Finding the biaxial strain in the (001) plane that gives GaInAs2 (P-4m2) the band gap we want

We now use VASP 6.6.1 and r2SCAN0 to find out at what biaxial strain in the (001) plane the band gap of GaInAs2 (P-4m2) comes to 1.626 eV, allowing a tolerance of 0.004 eV. Before these calculations, the crystal structures were relaxed with a different method, PBEsol. We are limited to a fixed set of settings here, namely -1, -0.5, 0, +0.5 and +1 %, so no other values can be chosen.

Our first calculation is at 0 %. The result is 1.588 eV.

We are below the target, and we cannot tell from one result which way to go. A run at -0.5 % gives 1.608 eV.

A linear estimate from the last two runs points to about -0.95 %. The nearest setting we can use is -1 %, and it gives 1.627 eV.

That falls within the tolerance, and the search is complete.

To sum up, the following table gathers the runs described so far, listed in the order in which they were done.

| strain (%) | band gap (eV) |
|---|---|
| 0 | 1.588 |
| -0.5 | 1.608 |
| -1 | 1.627 |